Which number of layers gives ZnCl2 (P4_2/nmc) a band gap of 3.89 eV, within 0.02 eV? We answer this with PBE+D3(BJ) calculations in GPAW 26.7.0. Here the calculation accepts only a few settings, namely 1, 2, 3 and 5 layers.

A first calculation at 1 layer gives 4.32 eV. Our first choice is the setting at one end of the range, and the result is too high. Only one side is left to search. We continue with 2 layers, which gives 4.05 eV. The direction is right and the step too short, so we continue to 5 layers and obtain 3.89 eV. That value lies close enough to the target, 3.89 eV, and we stop after three runs.